This part of the data set looks for a crystal among 11 crystals of three elements whose refractive index is 2.09, to within 0.04. Candidates are calculated one after the other with PBE in VASP 6.6.1. Values of the band gap for all candidates, taken from earlier calculations, appear in the following table.

| candidate | structure | band gap (eV) |
|---|---|---|
| ScGaN2 | R3m | 2.01 |
| Hf2GeN4 | I-42d | 1.72 |
| CaSb2O6 | P-31m | 2.68 |
| Si3GeC4 | P-43m | 1.63 |
| LiAsF6 | R-3 | 5.02 |
| PbSb2O6 | P-31m | 1.94 |
| Mg3ZnO4 | Imm2 | 2.41 |
| AgNO3 | R3m | 1.69 |
| ScAl5N6 | R32 | 2.76 |
| SiGe3C4 | P-43m | 1.77 |
| LiNO3 | R-3c | 3.00 |

Since earlier results for crystals of three elements show that those with a larger band gap mostly have a lower refractive index, the band gap served as a guide in choosing the next candidate.

1. For SiGe3C4, the first crystal tried, the result is 2.80.
2. Being above the target, this calls for a larger band gap. The next candidate is therefore LiNO3, whose band gap of 3.00 eV leads to 1.61.
3. The last two results, joined by a straight line, point to a band gap of about 2.50 eV. Since Mg3ZnO4 comes nearest among those left, with 2.41 eV, it is calculated next and gives 1.83.
4. The result is too low. A crystal with a smaller band gap is chosen next, namely PbSb2O6, with 1.94 eV, and the calculation gives 2.11.

With this the search ended, since this crystal meets the target of 2.09, after four runs in total.